Finding the thickness of a film with (001) faces at which MgZnO2 (I4_1/amd) reaches a target electron affinity

Which thickness of a film with (001) faces gives MgZnO2 (I4_1/amd) an electron affinity of 2.39 eV? We accept results within 0.01 eV. The calculations use GPAW with PBE0@PBE. We did not relax the structures again. They had been relaxed with PBEsol before. Only a fixed set of settings can be used. These are 4.3, 6.4, 8.5 and 10.6 Å.

We begin with 4.3 Å and obtain 2.62 eV.
The first run already sat at an end of the range and came out too high. So the search can only move in one direction. We try 8.5 Å next. It gives 2.43 eV.
Still not there. We continue in the same direction to 10.6 Å, which gives 2.39 eV.
It is within the tolerance. So three runs were enough to reach the target.